Here, 14 crystals of space group I-4m2 that contain phosphorus are candidates, and the task is to find one whose density is 6.34 g/cm³, within 0.10 g/cm³. Density is calculated for each in turn with PET-OMat-S in UPET. The mean atomic mass of each candidate is already known and is listed below.

| candidate | mean atomic mass (u) |
|---|---|
| CeFeIrP2 | 90.03 |
| Ga2BP3 | 40.53 |
| AlIn2P3 | 58.26 |
| Al2InAsP2 | 50.94 |
| SrGaCuP2 | 56.57 |
| Al3PN2 | 23.32 |
| B3PN2 | 15.24 |
| SrLiGaP2 | 45.25 |
| Ga5SbAs2P2 | 68.22 |
| Al2In3P5 | 55.33 |
| AlGa2AsP2 | 50.55 |
| AlGa2SbP2 | 58.36 |
| AlGa2P3 | 43.23 |
| Ga3P2N | 47.52 |

Guiding the choice here is a trend from earlier results for crystals of space group I-4m2 that contain phosphorus, in which a higher mean atomic mass mostly comes with a higher density. The search begins with CeFeIrP2, which gives 9.63 g/cm³. Too high. Next comes Ga2BP3, whose mean atomic mass is lower at 40.53 u, and it gives 3.85 g/cm³. The last two results, joined by a straight line, suggest a mean atomic mass near 61.85 u. Next is AlGa2SbP2 (58.36 u), the closest remaining, with 4.10 g/cm³. Too low. Next comes Ga5SbAs2P2, whose mean atomic mass is higher at 68.22 u, and it gives 4.77 g/cm³. The search ends without a match. Based on the results so far and the rule guiding the search, the wanted crystal should have a mean atomic mass between 68.22 u and 90.03 u, but none of the untried candidates falls in that range. The closest result was that of Ga5SbAs2P2, at 4.77 g/cm³.